What we set out to find was the pressure that brought the elastic constant C44 of NbP (I4_1md) to 112.76 GPa within 0.40 GPa, using PBEsol calculations in VASP 6.6.1. Only the settings 0, 3, 6 and 12 GPa are admissible for the calculations.

We opened with a run at 0 GPa. It returned 110.28 GPa. That first run, at the outermost setting, gave a value that was too low. Nothing lay past it, so we went the other way to 3 GPa, and the result was 112.84 GPa. That fell inside the tolerance, and we were done after two runs. For exactly 112.76 GPa, interpolating between the runs gave a setting of about 2.91 GPa.